## Search among crystals that contain beryllium for a given minimum direct gap

Among 10 crystals that contain beryllium, one with a minimum direct gap of 4.606 eV, within 0.200 eV, is sought. The minimum direct gap is obtained with r2SCAN in the unnamed code, one candidate per run. Earlier calculations provide the mean nearest-neighbour distance of all candidates. They are collected in the table below.

| candidate | structure | mean nearest-neighbour distance (Å) |
|---|---|---|
| Be2Cd2Te3Se | C2 | 2.45 |
| BeCd2Se2S | I-4m2 | 2.42 |
| BeCd5Se3S3 | P3m1 | 2.47 |
| Zn3BeSeS3 | R3m | 2.23 |
| ZnBeS2 | R3m | 2.16 |
| BeSO4 | I-4 | 1.50 |
| BeCdSi2As4 | I-4 | 2.36 |
| RbBe2BO3F2 | R32 | 1.60 |
| SrBe3O4 | P-62c | 1.70 |
| BeCd2Se3 | Cc | 2.38 |

The candidates are crystals that contain beryllium. For such crystals that contain beryllium, earlier results link a larger mean nearest-neighbour distance with a smaller minimum direct gap in most cases. The choice relies on this link.

The search starts with Be2Cd2Te3Se, which gives 2.016 eV. Below target. Next is Zn3BeSeS3, chosen for its smaller mean nearest-neighbour distance (2.23 Å), with the result 2.941 eV. The result is too low, so the next candidate has a smaller mean nearest-neighbour distance: SrBe3O4, at 1.70 Å. It gives 4.651 eV. With this result the target of 4.606 eV is met, and the search stops after three runs.